Our task is to locate the biaxial strain in the (001) plane that brings the mean nearest-neighbour distance of SrTiO3 (I4/mcm) to 2.076 Å, within 0.002 Å, by means of PBE calculations in VASP. Calculations are available only at the following settings: -3.6, -2.4, -1.2 and 0 %.

The calculation at 0 %, our starting point, gives 2.115 Å.

We know from physics that stretching a crystal usually moves its atoms apart. With the present value too high, the appropriate next setting is -1.2 %, and the calculation there gives 2.099 Å.

A linear estimate from the last two results places the target near -2.9 %. We therefore run at -2.4 %, the nearest setting available, and obtain 2.086 Å.

From a linear estimate based on the last two runs, the target should be reached at about -3.3 %. The run at -3.6 %, the nearest possible setting, gives 2.075 Å.

This agrees with the target within the tolerance, and the search concludes.